Among 13 crystals that contain oxygen, we look for one with a volume per atom of 14.1 Å³, within 0.4 Å³. Each candidate is calculated in turn with PET-OMat-S+D3(BJ) in UPET 0.3.1. The candidates and their known mean atomic masses are as follows.

| candidate | mean atomic mass (u) |
|---|---|
| ZrHfO4 (C2/m) | 55.6 |
| Cu7AgO4 (R-3m) | 51.4 |
| CaSb2O6 (P-31m) | 42.2 |
| KSrCO3F (P-6m2) | 29.4 |
| Sc2AlBiO6 (R3) | 42.2 |
| YBiTeO2 (I4mm) | 91.5 |
| Bi2SO2 (P-3m1) | 96.4 |
| TiZnO3 (R-3) | 32.2 |
| Zr2HfGeO8 (Amm2) | 46.8 |
| ScSn2BiO6 (Imm2) | 58.7 |
| SnO2 (P6_222) | 50.2 |
| BeO (wurtzite) | 12.5 |
| Cd2As2O7 (C2/m) | 44.2 |

Earlier results for crystals that contain oxygen show that those with a higher mean atomic mass mostly have a larger volume per atom. This guides the choice among the candidates.

1. First comes Cu7AgO4, whose volume per atom is 13.3 Å³.
2. The last value is too low. A higher mean atomic mass points to ZrHfO4, at 55.6 u, which gives 13.8 Å³.

This crystal is therefore the one sought, and the search ends after two runs.